At which biaxial strain in the (010) plane does the in-plane stress of Zr2NbV2Re (C2/m) reach -8.328 GPa, within 0.700 GPa? Calculations with PET-MAD-S 1.6 in UPET answer this. Values are available at -3, -1.5, +1.5 and +3 %. Other settings have no entries.

First run: at +1.5 %, 3.175 GPa.
The current value is too high. The next setting is -1.5 %, because more stretching needs more tensile stress. The result is -4.033 GPa.
By a straight line through the last two points, the target lies at about -3.3 %. Nearest setting: -3 %. Result: -8.732 GPa.
The result is within the tolerance, so no further run is needed.